A target longitudinal speed of sound among crystals that contain tantalum

Among 10 crystals that contain tantalum, which one reaches a longitudinal speed of sound of 3.49 km/s, within 0.09 km/s? We calculate the longitudinal speed of sound with SevenNet-0 in SevenNet, candidate by candidate.

Previous calculations already give one property for each candidate. That property is the volume per atom. The table shows it.

| candidate | structure | volume per atom (Å³) |
|---|---|---|
| Ta4S5O5 | P-1 | 23.49 |
| Ta2NbVN4 | Amm2 | 10.64 |
| Hf5TaN6 | Amm2 | 11.53 |
| TaRhIr2 | P4/mmm | 15.05 |
| TaSiC2 | P6_3mc | 12.23 |
| Li2TaPO6 | R3 | 9.08 |
| TaNbV4 | F-43m | 15.14 |
| Ta2VMoO8 | Cm | 13.91 |
| Ta2Mo3 | I4/mmm | 16.78 |
| TaNbC | R3m | 14.22 |

Earlier results on crystals that contain tantalum help here. Where the volume per atom is larger, the longitudinal speed of sound is mostly lower. The next candidate is chosen on this basis.

Starting with Li2TaPO6, we obtain 7.39 km/s.

Above the target, so we move to a larger volume per atom. Ta2Mo3 (16.78 Å³) yields 4.75 km/s.

We are above the target. We pick a crystal with a larger volume per atom. That is Ta4S5O5, with 23.49 Å³, and it gives 3.51 km/s.

This crystal is the one sought. The search took three runs.